Target: density of states near the Fermi level of 1.26 states/eV per atom, tolerance 0.01 states/eV per atom. Candidates: 11 crystals that contain nickel. Method: r2SCAN. Program: GPAW 26.7.0. Calculations are made one candidate at a time. For each candidate, the mean nearest-neighbour distance from earlier calculations is as follows.

```
candidate      structure  mean nearest-neighbour distance (Å)
NiB                 Cmcm                                1.934
TiNiSiGe          Pmn2_1                                2.415
NiIrSi2           Pmn2_1                                2.352
Ni4SiGe            P-6m2                                2.329
TiNi           CsCl type                                2.588
Al4CoNiRu2          Cmmm                                2.521
TiNi2Sn          Heusler                                2.627
NiSi2           fluorite                                2.337
FeCoNi2B4             Pm                                1.944
Al2Ni          CdI2 type                                2.459
NiPdSi      half-Heusler                                2.409
```

For crystals that contain nickel, earlier results indicate that mean nearest-neighbour distance and density of states near the Fermi level mostly rise together: a larger mean nearest-neighbour distance goes with a higher density of states near the Fermi level. This relation is used to select candidates. The search begins with NiPdSi, which gives 0.56 states/eV per atom. Since the value falls short of the target, the search moves to a larger mean nearest-neighbour distance. TiNi, at 2.588 Å, gives 1.26 states/eV per atom. This is the crystal that was looked for. No further candidates are examined.